I am looking for the pressure at which the lattice parameter c of Ti4CdP4S (I4/mmm) comes to 4.8595 Å (within 0.0080 Å), using MACE-MPA-0 in MACE. Runs are possible only at 0, 4, 8 and 16 GPa, so the answer has to come from these settings.

At 0 GPa I get 5.0195 Å. The value so far was too high. Since pressure usually shortens the lattice parameters, I moved to 4 GPa, on the side this points to, and obtained 4.9754 Å. The linear estimate from the last two runs is about 14.5 GPa. At 16 GPa, the nearest setting I can use, the result is 4.8586 Å. This is within the tolerance, so I stopped the search after three runs.